We are looking for a crystal among 10 crystals of space group Immm whose density is 5.067 g/cm³, to within 0.200 g/cm³. Each candidate is calculated with LDA in VASP 6.6.1, one after the other. The mean atomic mass is already known for each candidate and is listed in the table below.

```
candidate,mean atomic mass (u)
YGa6Fe6,65
La2TaN3O,74
GeSn3O8,46
TaNb2C3,67
CoNi2Si6,38
CoPd2Si6,49
CoPt2Si6,69
VNi2,56
NiRu2,87
Co2NiSi6,38
```

A useful guide comes from earlier results for crystals of space group Immm: where the mean atomic mass is higher, the density is mostly higher as well.

1. For the first candidate, GeSn3O8, the result is 6.855 g/cm³.
2. The result is above the target, which points to a crystal with a lower mean atomic mass. Next is CoNi2Si6 (38 u), giving 5.081 g/cm³.

That matches the target of 5.067 g/cm³ within the tolerance, and the search ends after two runs.